### Which of the crystals of space group P4/mmm that contain fluorine has the wanted volume per atom

Our goal is a volume per atom of 21.46 Å³, within 0.70 Å³, among 10 crystals of space group P4/mmm that contain fluorine. We run PBE in VASP 6.6.1 on one candidate at a time.

We already know the mean atomic mass of all candidates. Here it is:

```
candidate	mean atomic mass (u)
Bi3F	161.5
Sc2AlF3	29.0
La3Y2F	102.3
CrF	35.5
Sc2B5F	20.4
LaY4F	85.6
Na2BrF	36.2
Al2SiF2	24.0
LiF	13.0
GaSeF	55.9
```

For crystals of space group P4/mmm that contain fluorine, earlier results suggest that the mean atomic mass and the volume per atom rise together: a higher mean atomic mass mostly means a larger volume per atom. The choice of candidate follows this rule.

We start with Al2SiF2, which gives 16.20 Å³. We are below the target. The next crystal, GaSeF, has a higher mean atomic mass (55.9 u) and gives 22.01 Å³. This crystal meets the target of 21.46 Å³ within the tolerance, so we stop after two runs.